For LaIrSi3 (I4mm), the biaxial strain in the (001) plane is adjusted until the c-axis product of resistivity and mean free path comes to 17.70 ×10⁻¹⁶ Ω m², within 0.20 ×10⁻¹⁶ Ω m². The c-axis product of resistivity and mean free path is calculated with PBEsol in the unnamed plane-wave code. Runs are available only at -2, -1, 0, +1 and +2 %.

At 0 %, the first run gives 18.67 ×10⁻¹⁶ Ω m². The result is too high. To learn the direction, a second run is made at -2 %. It gives 20.41 ×10⁻¹⁶ Ω m². A straight line through the last two results meets the target near +1.1 %. The run at +1 % gives 17.65 ×10⁻¹⁶ Ω m². This is within the tolerance of the target, so the search stops.